The aim is to identify which of 10 crystals that contain cobalt has a density of 7.315 g/cm³, within 0.200 g/cm³. The density is calculated for one candidate at a time with PET-OMat-S in UPET.

The mean atomic mass of each candidate is already known and is listed below.

| candidate | structure | mean atomic mass (u) |
|---|---|---|
| TiCoSi4 | Amm2 | 36.5 |
| Co2SeS | P-6m2 | 57.2 |
| Fe7Co4Ni3 | P4/mmm | 57.3 |
| VAlCoCu | P4mm | 50.1 |
| VCoSi | P-62m | 46.0 |
| ZnFeCo2 | P4/mmm | 59.8 |
| Co4SiGe3 | R3 | 60.2 |
| CoNi3Si8 | Cmmm | 38.3 |
| CoPt3Si4 | Cm | 94.6 |
| Li6CoSb2 | P-62m | 38.2 |

In earlier results for crystals that contain cobalt, the mean atomic mass and the density mostly rise together: a higher mean atomic mass goes with a higher density. This trend is used in selecting the next candidate.

The search begins with ZnFeCo2, giving 8.519 g/cm³. To bring the value down, the search moved to a lower mean atomic mass: VAlCoCu, with 50.1 u, gave 6.721 g/cm³. A straight line through the last two results put the target at a mean atomic mass of about 53.3 u. Of the remaining candidates, Co2SeS came nearest (57.2 u) and gave 6.938 g/cm³. To bring the value up, the next pick had a higher mean atomic mass. It was Fe7Co4Ni3, whose mean atomic mass was 57.3 u, and the result was 8.313 g/cm³. The search was ended without a match. On the basis of the results so far and the rule that guided the search, the wanted crystal is expected to have a mean atomic mass between 57.2 u and 57.3 u, but none of the untried candidates falls in that range. The closest result was obtained for Co2SeS, at 6.938 g/cm³.